## Search among point defects in crystals that contain nitrogen for a set change in volume per atom

The task is to find a change in volume per atom of -0.997 %, within 0.100 %, among 8 point defects in crystals that contain nitrogen. Candidates are calculated one at a time using HSE06 in the unnamed plane-wave code. Known values of the distance to the site's neighbours, from earlier calculations, are as follows:

| candidate | crystal structure | defect | mean distance to neighbours (Å) |
|---|---|---|---|
| ZrHfN2 | P-6m2 | W-doped, cell of 36 atoms | 2.210 |
| TiN | rock salt | Gd-doped, cell of 32 atoms | 2.255 |
| NbN | NiAs type | Ag-doped, cell of 36 atoms | 2.342 |
| ZrN | rock salt | Sb-doped, cell of 32 atoms | 2.304 |
| Zr3SiGe2N8 | Imm2 | In-doped, cell of 28 atoms | 2.242 |
| MoN | P6_3mc | Cr-doped, cell of 32 atoms | 2.107 |
| Al3AsN2 | I-4m2 | 11.1% Se, −0.75% biaxial strain in the (001) plane | 2.397 |
| Hf2TiN3 | P2_1/m | 25% Zr | 2.264 |

In earlier results for point defects in crystals that contain nitrogen, the distance to the site's neighbours and the change in volume per atom mostly rose together, with a larger distance to the site's neighbours matching a larger change in volume per atom. This informs which candidate comes next.

1. Starting with Gd-doped TiN, we obtain 3.984 %.
2. To bring the value down, the next candidate has a smaller distance to the site's neighbours. This is Cr-doped MoN at 2.107 Å, giving -0.986 %.

This crystal falls within the tolerance and is therefore the match. The search took two runs.